The aim is to find, among 10 crystals of two elements, one with a minimum direct gap of 0.550 eV, within 0.100 eV. Candidates are calculated one after the other with r2SCAN+D3(BJ) in GPAW. The crystal structures were relaxed beforehand with PBEsol. Candidates, with their mean atomic mass as already known:

| candidate | mean atomic mass (u) |
|---|---|
| AlSb (zinc blende) | 74.4 |
| BaO (rock salt) | 76.7 |
| AlAs (zinc blende) | 51.0 |
| AlP (zinc blende) | 29.0 |
| CdTe (wurtzite) | 120.0 |
| InP (wurtzite) | 72.9 |
| BP (zinc blende) | 20.9 |
| CdS (wurtzite) | 72.2 |
| GaSb (zinc blende) | 95.7 |
| GaP (wurtzite) | 50.3 |

Previous results on crystals of two elements indicate that the minimum direct gap is mostly smaller when the mean atomic mass is higher. This trend directs the search.

The calculation for BP comes first and yields 3.613 eV. Too high. A crystal with a higher mean atomic mass is chosen, GaSb (95.7 u), and gives 0.536 eV. This crystal is the one sought, and the search stops after two runs.